Nb (bcc): finding the biaxial strain in the (001) plane for a given mean nearest-neighbour distance

Search for the biaxial strain in the (001) plane that brings the mean nearest-neighbour distance of Nb (bcc) to 2.873 Å, within 0.001 Å. The values are calculated with r2SCAN+SOC in the unnamed code. Runs can be made only at 0, +0.8, +1.6 and +2.4 %. Settings in between cannot be run.

The search begins at 0 %, with a result of 2.859 Å.

Because stretching a crystal usually moves its atoms apart and the current value is too low, the next setting to try is +1.6 %. This yields 2.872 Å. This lies within the tolerance. The search ends.